A search over the thickness of a film with (010) faces for a target electron affinity of AlInAsP (Pm)

This search targets an electron affinity of 3.697 eV (within 0.030 eV) for AlInAsP (Pm) by varying the thickness of a film with (010) faces. All runs use PBE0@PBE in GPAW. Before these calculations, I relaxed the crystal structures with a different method, PBEsol. Only the settings 6.1, 10.2, 14.3 and 18.4 Å could be computed, so the answer has to be chosen from among them.

The initial run at 14.3 Å gives a value of 3.780 eV. The value lies above the target. With only one point I cannot tell the direction, so I try 18.4 Å next and obtain 3.683 eV. The result agrees with 3.697 eV within the tolerance, which concluded the search. In total I made two runs.